# Finding the biaxial strain in the (001) plane that gives Cd3Br4F2 (I4/mmm) a set volume per atom

At which biaxial strain in the (001) plane does the volume per atom of Cd3Br4F2 (I4/mmm) reach 30.40 Å³, within 0.07 Å³? PBEsol calculations in SIESTA 5.4.2 answer this. Runs can be done only at 0, +0.8, +1.6 and +2.4 %.

The first run, at 0 %, gives 29.98 Å³. So far the result is too low, and stretching a crystal usually gives it more volume. The search therefore moves to +1.6 % and obtains 30.86 Å³.

A straight line through the last two results points to roughly +0.76 %. We take +0.8 %, the nearest setting available, and get 30.42 Å³. That meets the target 30.40 Å³ within the tolerance. Search complete after three runs.